**Looking through crystals of three elements for a wanted volume per atom**

Using HSE06 in VASP, calculate the volume per atom of 13 crystals of three elements one by one until one comes to 16.40 Å³ within 0.70 Å³. The mean atomic mass of each candidate is already known:

```json
[
  {"candidate": "HgPb3Se4", "structure": "P-43m", "mean atomic mass (u)": 142},
  {"candidate": "ScAuO2", "structure": "R-3m", "mean atomic mass (u)": 68},
  {"candidate": "Sr6GeO8", "structure": "Fm-3m", "mean atomic mass (u)": 48},
  {"candidate": "Zn3CuS4", "structure": "P-43m", "mean atomic mass (u)": 48},
  {"candidate": "Be4Te3Se", "structure": "P-4m2", "mean atomic mass (u)": 62},
  {"candidate": "Ca2AuAs", "structure": "Heusler", "mean atomic mass (u)": 88},
  {"candidate": "AlInAs2", "structure": "P3m1", "mean atomic mass (u)": 73},
  {"candidate": "InBN2", "structure": "R3m", "mean atomic mass (u)": 38},
  {"candidate": "ScAlO3", "structure": "R-3c", "mean atomic mass (u)": 24},
  {"candidate": "CsZnP", "structure": "P-6m2", "mean atomic mass (u)": 76},
  {"candidate": "RhSbS", "structure": "P2_13", "mean atomic mass (u)": 86},
  {"candidate": "SrSiAs2", "structure": "I-42d", "mean atomic mass (u)": 66},
  {"candidate": "SnPb5S6", "structure": "C2/m", "mean atomic mass (u)": 112}
]
```

Earlier results for crystals of three elements show that those with a higher mean atomic mass mostly have a larger volume per atom. Used this to choose the next candidate.

The first crystal calculated is InBN2, giving 10.44 Å³. Going to a higher mean atomic mass because the value is too low: Be4Te3Se, mean atomic mass 62 u, result 20.93 Å³. Going to a lower mean atomic mass because the value is too high: Sr6GeO8, mean atomic mass 48 u, result 16.76 Å³. Match found: this is the crystal that was looked for. Search closed.